Which of 10 crystals that contain tin had a Debye temperature of 271.8 K, within 20.0 K? We calculated one candidate after another with PBEsol in the unnamed code. The mean nearest-neighbour distance of each candidate was known from earlier calculations:

| candidate | mean nearest-neighbour distance (Å) |
|---|---|
| Ge3Sn3N8 (Imm2) | 1.996 |
| PdSn2 (fluorite) | 2.790 |
| ZnCuAgSnS4 (I-4) | 2.324 |
| SnSiO4 (F-43m) | 1.663 |
| Zn2Sn2Sb3P (C2) | 2.508 |
| Si3GeSn2N8 (Cc) | 1.785 |
| Si3Sn3N8 (Cc) | 1.808 |
| Zn2Sn2SbP3 (C2) | 2.433 |
| SnC7 (P-43m) | 1.705 |
| Si3Sn3N8 (Imm2) | 1.902 |

For crystals that contain tin, a larger mean nearest-neighbour distance had mostly come with a lower Debye temperature in earlier results, so the search followed that trend.

The search began with SnC7, at 1024.5 K. Since the result was too high, we chose PdSn2, with a larger mean nearest-neighbour distance of 2.790 Å. It gave 194.7 K. The result was below the target, so Zn2Sn2Sb3P came next, at a smaller mean nearest-neighbour distance of 2.508 Å. It gave 238.0 K. Following a straight line through the last two points to a mean nearest-neighbour distance of about 2.288 Å, we chose ZnCuAgSnS4 (2.324 Å). The result was 271.8 K. This was the crystal being looked for, and the search ended there.